Question: which of the 12 crystals that contain zirconium reaches a formation energy of -1.47 eV/atom, within 0.06 eV/atom? It is answered by calculating one candidate at a time with PBEsol in VASP 6.6.1.

The table gives the known mean atomic mass of the candidates:

| candidate | structure | mean atomic mass (u) |
|---|---|---|
| Zr2TaC3 | P-6m2 | 67 |
| ZrTi2O | Cmmm | 51 |
| ZrTaW2N4 | R-3m | 87 |
| Ba3Zr3Sn2C2 | P-4m2 | 95 |
| MgZrGaRu | F-43m | 72 |
| ZrTa5CN5 | P3m1 | 90 |
| ZrMoN2 | Pmm2 | 54 |
| YZrHf2 | Pmm2 | 134 |
| ZrP | P6_3/mmc | 61 |
| ZrWSi | P-62m | 101 |
| Zr2HfTiS8 | R3m | 55 |
| Zr3Nb3CN5 | Cm | 53 |

For crystals that contain zirconium, earlier results suggest that a higher mean atomic mass mostly comes with a higher formation energy. The candidates are picked with this in mind. The search begins with Zr2HfTiS8, which gives -1.28 eV/atom. The result lies above the target, so ZrTi2O, whose mean atomic mass is lower at 51 u, is tried. It gives -1.54 eV/atom. Below the target: a higher mean atomic mass is needed, and ZrMoN2, at 54 u, gives -1.19 eV/atom. To bring the value down, Zr3Nb3CN5 is taken next, since its mean atomic mass is lower (53 u). The result is -1.45 eV/atom. Match found. The search is complete after four runs.